To find where the Fermi velocity of Ti2SiGe (Pmmm) comes to 3.81 ×10⁵ m/s, within 0.01 ×10⁵ m/s, we vary the shear strain between [001] and [100] and calculate each setting with r2SCAN in GPAW. Only the settings 0, +1.5, +3 and +4.5 % are available for calculation.

At +3 %, the calculation returns 3.87 ×10⁵ m/s.

That is too high, and one run does not show which way to go, so we try +4.5 %. It gives 3.81 ×10⁵ m/s. This result lies close enough to the target of 3.81 ×10⁵ m/s, and the search ends after two runs.